## Matching a target band gap within crystals that contain bismuth

Task: among 9 crystals that contain bismuth, find one with a band gap of 0.75 eV, within 0.03 eV. I compute one candidate at a time, using LDA in FLEUR MaX-R8.1. Structural relaxation was done separately, with r2SCAN+D3(BJ).

The mean atomic mass is known in advance for all candidates:

<table>
<tr><th>candidate</th><th>structure</th><th>mean atomic mass (u)</th></tr>
<tr><td>Bi2Se2S</td><td>R-3m</td><td>121.6</td></tr>
<tr><td>PtBi2</td><td>P31m</td><td>204.3</td></tr>
<tr><td>Bi4Te4SeS</td><td>P2/m</td><td>145.7</td></tr>
<tr><td>BiSe</td><td>P-3m1</td><td>144.0</td></tr>
<tr><td>AuBiCl4</td><td>Cmmm</td><td>91.3</td></tr>
<tr><td>Bi2Se2O</td><td>P4/nmm</td><td>118.4</td></tr>
<tr><td>BiSbTeSe2</td><td>R3m</td><td>123.3</td></tr>
<tr><td>BiSeI</td><td>Pnma</td><td>138.3</td></tr>
<tr><td>Bi5AsTe5Se4</td><td>P3m1</td><td>138.2</td></tr>
</table>

I rely on a trend seen in earlier results for crystals that contain bismuth: a higher mean atomic mass usually means a smaller band gap.

I begin with Bi2Se2S and get a band gap of 0.22 eV. Below target. The next choice is AuBiCl4, with a lower mean atomic mass of 91.3 u, giving 0.74 eV. That is the crystal sought. I needed two runs to find it.